The aim is to identify which of 13 crystals that contain oxygen has a bulk modulus of 204 GPa, within 6 GPa. The bulk modulus is calculated for one candidate at a time with WC in GPAW. Values of volume per atom from earlier calculations are given for all candidates in the following table.

| candidate | structure | volume per atom (Å³) |
|---|---|---|
| Sr3PbO | Pm-3m | 26.939 |
| Ca3PbO | Pm-3m | 22.191 |
| Mg3ZnO4 | Pm-3m | 9.487 |
| Ba3PbO | Pm-3m | 32.133 |
| BaGe2PbO6 | Fm-3m | 11.725 |
| ZrSiO4 | F-43m | 23.356 |
| Mg3ZnO4 | P4/mmm | 9.486 |
| WO3 | ReO3 type | 13.746 |
| MgTiO3 | cubic perovskite | 11.044 |
| BaO | rock salt | 20.990 |
| SrGe2PbO6 | Fm-3m | 11.244 |
| TiSiO4 | F-43m | 20.749 |
| KTaO3 | cubic perovskite | 12.717 |

The choice of candidates is guided by earlier results for crystals that contain oxygen, in which a larger volume per atom mostly goes with a lower bulk modulus.

The search begins with ZrSiO4, giving 106 GPa.

Being below the target, the result points to a smaller volume per atom. For KTaO3 (volume per atom 12.717 Å³), the calculation gave 202 GPa.

The value falls within the tolerance, so the search was stopped at this crystal.